Aim: find the strain along [0001] under uniaxial stress at which AlIn3AsP3 (P3m1) has a mean nearest-neighbour distance of 2.517 Å, within 0.001 Å. Method: GFN1-xTB, run in tblite. The choice is restricted to -0.75, 0, +0.75 and +1.5 %.

At 0 %, the first calculation gives 2.512 Å. The value so far is too low. Since stretching a crystal usually moves its atoms apart, the next setting is +0.75 %, on the side this points to. It gives 2.517 Å. This is close enough, and the search ends.